The aim is to find the strain along [110] under uniaxial stress at which GaN (zinc blende) reaches a mean nearest-neighbour distance of 1.9563 Å, to within 0.0002 Å. We use LDA calculations, run in GPAW. The settings we can compute are limited to -1.6, -0.8, 0, +0.8 and +1.6 %.

The starting point is 0 %, with a result of 1.9550 Å.

So far the result is too low. We know that stretching a crystal usually moves its atoms apart, and that points the search toward +1.6 %. The run with +1.6 % gave 1.9562 Å.

The run at +1.6 % gives 1.9562 Å, which meets the target. The search took two runs.